Finding among crystals of space group R-3c a crystal with a given volume per atom

Among 12 crystals of space group R-3c, the workflow searches for one with a volume per atom of 20.73 Å³ within 0.60 Å³. The volume per atom is obtained from PBEsol calculations in GPAW, one candidate at a time.

The mean atomic mass of each candidate is already known and is listed below.

```
candidate,mean atomic mass (u)
Fe2O3,32
GaCl3,44
LaVO3,48
Ga2O3,37
SO3,20
Li2Br3,51
ZnSiO3,28
Zr3N,72
NiCl3,41
Fe2Se3,70
TlPbBr3,130
AgPO3,37
```

The choice of candidates is guided by earlier results for crystals of space group R-3c: there, a higher mean atomic mass mostly comes with a larger volume per atom.

The search begins with Li2Br3, which gives 22.47 Å³. To bring the value down, the next candidate should have a lower mean atomic mass. The choice is GaCl3, at 44 u, which gives 20.94 Å³. That meets the target of 20.73 Å³ within the tolerance, and the search stops after two runs.